### Finding the pressure at which GaAs (zinc blende) attains a target lattice parameter a

I searched for the pressure at which the calculated lattice parameter a of GaAs (zinc blende) equals 5.6100 Å within 0.0070 Å. All runs used PBEsol in VASP 6.6.1. Only a fixed set of settings could be run, namely 0, 2, 4 and 6 GPa.

I began at 0 GPa, which gave 5.6608 Å. It is known that pressure usually shortens the lattice parameters. Because the current value was too high, this pointed to 4 GPa as the next setting, and the run there gave 5.5654 Å. The last two runs, joined by a straight line, point to about 2.1 GPa. I therefore calculated at 2 GPa and obtained 5.6105 Å. This is within the tolerance, so the search ended there after three runs.